## HfMoN2 (Pnnm): search over strain along [010] under uniaxial stress for a target uniaxial stress

Goal: a uniaxial stress of 2.951 GPa for HfMoN2 (Pnnm), within 0.500 GPa, by tuning the strain along [010] under uniaxial stress. Calculations: PET-OMAD-S in UPET 0.3.1. Runs are possible at -1, -0.5, +0.5 and +1 % and at no other setting.

The first run, at -1 %, gives -5.325 GPa.

The current value is too low, and more stretching needs more tensile stress. That points me to +0.5 %, which came out at 2.740 GPa.

That matches 2.951 GPa within tolerance. Done.